**Search over strain along [110] under uniaxial stress for the wanted volume per atom of PdBi2 (I4/mmm)**

For PdBi2 (I4/mmm), we are looking for the strain along [110] under uniaxial stress that gives a volume per atom of 23.84 Å³ within 0.01 Å³. Each run is an LDA calculation in SIESTA. We can carry out the calculations at -3.6, -2.4, -1.2 and 0 %, and at no other settings.

At −1.2 %, the starting point, the result is 23.89 Å³.

So far the result is too high. Since stretching a crystal usually gives it more volume, we moved to −3.6 % next, and that gave 23.79 Å³.

From the last two points, a straight line hits the target at roughly −2.4 %. The closest setting on offer is −2.4 %, with a result of 23.84 Å³.

This is close enough to the target of 23.84 Å³, and we stop after three runs.